At which biaxial strain in the (001) plane does the minimum direct gap of HfTiO4 (Pmmm) come to 1.91 eV? The tolerance is 0.01 eV. Runs are done with PBEsol in Quantum ESPRESSO. The available settings are -2, -1, 0, +1 and +2 %. No others can be run.

First setting -2 %. The value comes out as 1.99 eV. Run one was at an extreme setting. The value was above the target. Only one direction is left to search. 0 % was tried next. Result: 1.94 eV. The last two points on a straight line give about +1.2 % for the target. The run goes to +1 %, the nearest option, and gives 1.91 eV. This lies within the tolerance. The search ends.